The aim here is to find the biaxial strain in the (100) plane at which BaZr2PbO6 (Pmm2) attains a density of 7.23 g/cm³, to within 0.02 g/cm³. The density is computed with PBEsol in SIESTA. Calculations are available only at the following settings: -1.5, 0, +1.5 and +3 %.

At 0 %, the initial run returns 7.07 g/cm³.

The current value is too low, and the physics offers a clear guide here: stretching a crystal usually lowers its density. Following this, the search turns to -1.5 %, where the value is 7.23 g/cm³.

That result is close enough to the target, so no further runs are needed. In total the search took two runs.